# Finding the biaxial strain in the (111) plane at which LiF (rock salt) reaches a chosen minimum direct gap

For LiF (rock salt), the question is what biaxial strain in the (111) plane gives a minimum direct gap of 9.137 eV, within 0.010 eV. Runs at different settings were calculated in GPAW 26.7.0 with PBEsol+D3(BJ). No settings other than -0.5, 0, +0.5 and +1 % can be used in the calculations.

The first run, at 0 %, gives 9.087 eV. The value is below the target. Since a single run does not show the direction, a second run at -0.5 % is needed, and it gives 9.138 eV. This meets the target of 9.137 eV within the tolerance, and the search ends. If the runs are interpolated, the setting for exactly 9.137 eV comes out as about -0.490 %.